### Setting the biaxial strain in the (001) plane to match a wanted minimum direct gap for SiGeSnN4 (Cm)

At what biaxial strain in the (001) plane does SiGeSnN4 (Cm) reach a minimum direct gap of 1.015 eV, to within 0.005 eV? To find out, we run WC calculations in GPAW 26.7.0 at several settings. The structures used here were relaxed beforehand with PBEsol. The set of settings that can be run is fixed to -1, -0.5, 0, +0.5 and +1 %.

We start at 0 % and get 1.087 eV.

That is too high, and one run does not tell us which way to go, so we try +0.5 % next. It gives 1.060 eV.

The last two results, joined by a straight line, point to about +1.33 %. Running at the nearest available setting, +1 %, gives 1.012 eV.

This meets the target within the tolerance. The search took three runs in total.